Finding the pressure at which the mean nearest-neighbour distance of Zr2HfGeO8 (P-4m2) is 2.005 Å, within 0.001 Å, took several PET-OMat-S calculations in UPET, which I describe below. Runs are possible only at 0, 2.5, 5 and 10 GPa, so that is the set of settings to choose from.

I started at 0 GPa and got 2.015 Å.

Since the value was too high and pressure usually brings the atoms closer together, the sensible next step was 5 GPa. It gave 2.010 Å.

Drawing a straight line through the last two results puts the target at roughly 10.0 GPa. The closest setting I could use was 10 GPa, and there the result was 2.005 Å.

Since this lies within the tolerance, the search was complete after three runs.